Which pressure brings the lattice parameter b of In2B3N5 (Fmm2) to 14.3483 Å, within 0.0005 Å? Calculations with vdW-DF-cx, done in SIESTA 5.4.2, settle this. The available settings are 0, 0.5, 1 and 1.5 GPa. No other setting can be run.

The search starts at 0 GPa. The result is 14.3517 Å. The value is too high. We know that pressure usually shortens the lattice parameters. So we move to 0.5 GPa. The result is 14.3486 Å. This is within the tolerance. The search ends.